We search 11 crystals of three elements for a phonon-limited resistivity at 300 K of 24 μΩ cm, within 1 μΩ cm, with one r2SCAN calculation in the unnamed plane-wave code per candidate. Values of Fermi velocity for all candidates, taken from earlier calculations, are as follows.

| candidate | structure | mean Fermi velocity (×10⁵ m/s) |
|---|---|---|
| Al2CoAg | Heusler | 5.38 |
| Mo2SiP | P-6m2 | 4.50 |
| AlNiRh | P3m1 | 4.84 |
| TiTaC2 | R3m | 5.24 |
| TaNbC2 | P-4m2 | 6.56 |
| Hf2CN | R-3m | 9.38 |
| HfTaN2 | P-6m2 | 4.98 |
| InAgAu2 | I-4m2 | 11.54 |
| VWN | R3m | 3.24 |
| AuPdSn2 | P-3m1 | 10.19 |
| InAu2Pd | P4/mmm | 7.50 |

Earlier results for crystals of three elements show that those with a higher Fermi velocity mostly have a lower phonon-limited resistivity at 300 K, which guides the choice. AlNiRh comes first and gives 10 μΩ cm. The value falls short of the target, so VWN, with a lower Fermi velocity of 3.24 ×10⁵ m/s, comes next and gives 44 μΩ cm. From the last two results, a straight line suggests a Fermi velocity of about 4.18 ×10⁵ m/s. Mo2SiP, with 4.50 ×10⁵ m/s, is nearest among the rest and gives 18 μΩ cm. The search stopped without a match. A Fermi velocity between 3.24 ×10⁵ m/s and 4.50 ×10⁵ m/s would be expected from the results and the guiding rule, but no candidate left to try falls in that range. The value closest to it was 18 μΩ cm, obtained for Mo2SiP.